We search 12 crystals that contain lithium for a mean nearest-neighbour distance of 2.646 Å within 0.030 Å. The mean nearest-neighbour distance of each candidate is calculated separately with r2SCAN in the unnamed code. The candidates and their known mean atomic masses are listed below.

| candidate | structure | mean atomic mass (u) |
|---|---|---|
| Li2Ga2Se3S | C2 | 52.8 |
| LiInSeS | I2_12_12_1 | 58.2 |
| LiIn2AgS4 | I-4 | 59.1 |
| LiCoIrSi | F-43m | 71.5 |
| LiCo2Sn | Heusler | 60.9 |
| BaCaLi2Bi2 | P-3m1 | 101.5 |
| Li2BrCl | P-3m1 | 32.3 |
| NaLiH2 | P4/mmm | 8.0 |
| LiAlO2 | P4_12_12 | 16.5 |
| Li6AsPO8 | Pm | 17.2 |
| Li2PdPt2SN8 | C2/m | 46.8 |
| LiSbSe2 | P2_1/m | 71.7 |

For crystals that contain lithium, earlier results link the mean atomic mass to the mean nearest-neighbour distance. Those with a higher mean atomic mass mostly have a larger mean nearest-neighbour distance. The search makes use of this trend.

The search starts with NaLiH2, which gives 2.234 Å.

The result is below the target. A higher mean atomic mass is chosen next: Li2BrCl, with 32.3 u, which gives 2.644 Å.

The result agrees with the target of 2.646 Å within the tolerance. This crystal is the one looked for.